This section determines the pressure for which NiPdRh4S8 (F-43m) has a lattice parameter a of 9.6933 Å, with a tolerance of 0.0070 Å. The calculations were done with VASP 6.6.1 at the PBE level. Runs are limited to 0, 1.5, 3 and 6 GPa.

The search starts at 0 GPa, with a result of 9.8378 Å. The current result is too high. Since pressure usually shortens the lattice parameters, the next run uses 3 GPa, on the side this indicates. It gives 9.7605 Å. A linear estimate from the last two points puts the target near 5.6 GPa. The run at 6 GPa, the closest available setting, gives 9.6922 Å. The deviation from the target is within the tolerance, which ends the search.